For Sc2GaInO6 (R3), the biaxial strain in the (0001) plane is varied until the volume per atom comes to 11.00 Å³, within 0.02 Å³. The calculations use PBEsol in VASP 6.6.1. Runs are possible at -3.6, -2.4, -1.2 and 0 % only.

Starting at -2.4 % gives 11.15 Å³. Value too high. The correction follows from the fact that stretching a crystal usually gives it more volume, so -3.6 % is run next and gives 11.01 Å³. That meets the target of 11.00 Å³. Search complete.